Screening crystals that contain indium for a target volume per atom

There are 12 crystals that contain indium to choose from. The aim is a volume per atom of 11.13 Å³, within 0.50 Å³. Candidates are calculated one after the other with r2SCAN in GPAW. The following table gives one known value per candidate, the mean atomic mass.

```
candidate,structure,mean atomic mass (u)
In3As2P,C222_1,87.55
Y2In3N5,Immm,59.23
In4Au,Ccce,131.25
LiInSe2,I4/mcm,69.93
Al2InP2N,I-4m2,40.79
Sc2AlInN4,I-4m2,35.97
In6WO12,R-3,56.04
Y2Sc3InN6,C2/m,42.63
Sr2TaInO6,Fm-3m,56.70
Al3In2SbAs4,Cm,73.20
MgIn4CdS8,F-43m,60.89
InAg3,P-3m1,109.61
```

Earlier results for crystals that contain indium help here. In them, mean atomic mass and volume per atom mostly increase together. The choice of candidate follows from this. First, Al3In2SbAs4 is calculated. Its volume per atom is 26.05 Å³. The result is too high. The search moves to a lower mean atomic mass. The next candidate is Sc2AlInN4, at 35.97 u. It yields 11.06 Å³. This value is close enough to 11.13 Å³. The search is complete after two runs.